So, for CdSe (zinc blende): which share of Se replaced by S brings its mean nearest-neighbour distance to 2.567 Å, to within 0.005 Å? We'll work it out with PBE+D3, using GPAW. Keep in mind that the choices are 0, 25, 50, 75 and 100 %. We can't do a run at any other setting.

The first run, at 25 %, gives 2.581 Å. That's too high, and from one run we can't tell which way to go, so we try 75 %. It gives 2.549 Å.

The linear estimate from the last two runs puts the target at about 47 %. At 50 %, the nearest option, we get 2.565 Å. That's within the tolerance of the target, so we can stop here.